The question was at which biaxial strain in the (100) plane the volume per atom of MgZnSi2O6 (Cm) came to 9.896 Å³, within 0.006 Å³. This was answered by LDA calculations in SIESTA 5.4.2. Runs were possible only at 0, +0.5, +1 and +1.5 %.

First run at 0 %: 9.768 Å³. The value so far was too low. Since stretching a crystal usually gives it more volume, the next run used +0.5 %, on the side this pointed to, and gave 9.811 Å³.

A linear estimate placed the target at about +1.49 %. The run was made at +1.5 % instead, as the nearest possible setting, and gave 9.897 Å³. That met the target within the tolerance. The search was closed after three runs.